# Finding the strain along [001] under uniaxial stress that gives ScInCu2O4 (C2/m) a target transverse strain

The question here is at which strain along [001] under uniaxial stress the transverse strain of ScInCu2O4 (C2/m) reaches 0.41 %, within 0.04 %, and we answer it with PET-OMAD-S+D3(BJ) calculations in UPET 0.3.1. Runs are only possible at the following settings: -1.5, -0.75, +0.75 and +1.5 %.

The search begins at -0.75 %, where the value is 0.18 %.

Our current value is too low. Physics points the way here: a crystal that is stretched in one direction usually shrinks across it. Following that, we moved to -1.5 % and obtained 0.38 %. The result is within the tolerance, which completes the search after two runs.